# Search over share of Co replaced by Pd for a target density of Co (hcp)

At which share of Co replaced by Pd does the density of Co (hcp) reach 9.28 g/cm³, within 0.10 g/cm³? Calculations with r2SCAN in VASP 6.6.1 answer this. Results can be obtained at 0, 37.5, 50, 75 and 100 % only.

The search starts at 37.5 %. The result is 10.16 g/cm³. The result is too high, and one run cannot show the direction. So the next run is at 75 %, which gives 11.04 g/cm³. The step went the wrong way. Next is 0 %, on the opposite side. It gives 9.21 g/cm³. This matches the target of 9.28 g/cm³ within the tolerance. The search stops here.